Which of these 12 crystals of three elements reaches an elastic constant C11 of 275 GPa, to within 10 GPa? To find out, we run PET-OMat-S calculations in UPET 0.3.1, one crystal after another. From earlier calculations, the mean nearest-neighbour distance of every candidate is already known:

| candidate | mean nearest-neighbour distance (Å) |
|---|---|
| Cu2PI (R-3m) | 2.532 |
| AlCoPt (P3m1) | 2.513 |
| Mg3PbS4 (Pm-3m) | 2.747 |
| CaMgSn2 (P4/mmm) | 3.295 |
| TaNb2B2 (P4/mbm) | 2.242 |
| Cu2AgSb (F-43m) | 2.801 |
| VCr5C4 (P-3m1) | 1.965 |
| LaInAs (I4_1md) | 2.936 |
| CuGeTe2 (P4/mmm) | 2.868 |
| Ga3In2Sb5 (R3m) | 2.728 |
| V3NiSi4 (R3) | 2.389 |
| TiFe6Si6 (P6/mmm) | 2.399 |

In earlier results for crystals of three elements, the elastic constant C11 was mostly lower where the mean nearest-neighbour distance was larger. We use that to pick the next candidate.

1. For Cu2AgSb, the first candidate, we get 63 GPa.
2. Too low, so we pick a candidate with a smaller mean nearest-neighbour distance. TaNb2B2 has 2.242 Å and gives 491 GPa.
3. From the last two results, a linear estimate gives a mean nearest-neighbour distance of about 2.524 Å. Cu2PI, at 2.532 Å, is the closest remaining candidate, and the calculation gives 110 GPa.
4. A linear estimate from the last two results points to a mean nearest-neighbour distance of roughly 2.406 Å. We take TiFe6Si6, at 2.399 Å the nearest one left, and obtain 273 GPa.

Since the value is within the tolerance, this is the crystal the search was meant to find.